We have 8 crystals that contain manganese. We want one whose degree of spin polarisation near the Fermi level is 30 %, give or take 1 %. The degree of spin polarisation near the Fermi level comes from SCAN calculations in GPAW 26.7.0, one crystal after another. The crystal structures were relaxed beforehand with PBEsol. The mean atomic mass is already known for each candidate. The table lists it.

| candidate | structure | mean atomic mass (u) |
|---|---|---|
| MnAlFePt | F-43m | 83 |
| MnCoNi6 | P4/mmm | 58 |
| Mn6ZnSnC2 | P4/mmm | 54 |
| MnGe | P2_13 | 64 |
| Mn6ZnGaC2 | P4/mmm | 49 |
| MnPb | P2_13 | 131 |
| MnAu | CsCl type | 126 |
| MnZn3 | Cu3Au type | 63 |

Among crystals that contain manganese, earlier results link mean atomic mass and degree of spin polarisation near the Fermi level: those with a higher mean atomic mass mostly have a higher degree of spin polarisation near the Fermi level. This helps us pick.

1. The search begins with MnPb, which gives 45 %.
2. Since the result is too high, we choose a crystal with a lower mean atomic mass. This is MnAu, at 126 u. Its result is 31 %.

So this is the crystal we were looking for.